Matching a wanted density within a set of crystals with the Heusler structure

Among 15 crystals with the Heusler structure, a crystal with a density of 14.0 g/cm³, within 0.3 g/cm³, is sought. The candidates are calculated individually with SevenNet-0 in SevenNet. Each candidate is listed below together with its known mean atomic mass.

| candidate | mean atomic mass (u) |
|---|---|
| ZrCdCu2 | 82.7 |
| FeCo2Pb | 95.2 |
| Ir2SiGe | 121.3 |
| LiLu2Pt | 138.0 |
| TiTaW2 | 149.1 |
| CoNi2Rh | 69.8 |
| VMn2Sn | 69.9 |
| Fe2RuPb | 105.0 |
| FePt2Ir | 159.6 |
| BePt2Ge | 118.0 |
| LiGa2Ir | 84.7 |
| LiSc2Ir | 72.3 |
| ScRuGe2 | 72.8 |
| VMn2Al | 47.0 |
| TiV2W | 83.4 |

In earlier results for crystals with the Heusler structure, the mean atomic mass and the density mostly rise together, so that a higher mean atomic mass tends to accompany a higher density. This informs the choice of candidate.

Calculation begins with FePt2Ir, which gives 18.1 g/cm³. The result is too high, so a crystal with a lower mean atomic mass is taken next: Ir2SiGe, with a mean atomic mass of 121.3 u. It gives 14.0 g/cm³. With this result inside the tolerance, the crystal is identified and the search stops.